# Dependence of the volume per atom of SiGe (zinc blende) on strain along [110] under uniaxial stress

At which strain along [110] under uniaxial stress does the volume per atom of SiGe (zinc blende) come to 21.36 Å³, within 0.01 Å³? This is determined from r2SCAN calculations carried out in VASP 6.6.1. Within the present scheme, calculations are possible exclusively at -0.5, 0, +0.5 and +1 %.

The initial run is made at 0 % and yields 21.30 Å³. The current value is too low. It is known that stretching a crystal usually gives it more volume. The search therefore moves to +0.5 %, which yields 21.36 Å³. This value meets the target of 21.36 Å³ within the tolerance, and no further run is needed.